**Adjusting the pressure to reach a wanted volume per atom in ZnBeGe2N4 (I-4)**

The volume per atom of ZnBeGe2N4 (I-4) depends on the pressure. We look for the pressure at which it equals 10.146 Å³, within 0.010 Å³. All runs use PBEsol in VASP. The allowed settings are 0, 1.5, 3 and 4.5 GPa, and no others.

A first calculation at 0 GPa yields 10.223 Å³. Physics helps here: pressure lowers the volume per atom. The current value is too high. So we move to 3 GPa. Its result is 10.069 Å³. From the last two points, a straight line predicts the target at roughly 1.5 GPa. We choose 1.5 GPa, which is closest. The result is 10.144 Å³. This lies within the tolerance, so we are done.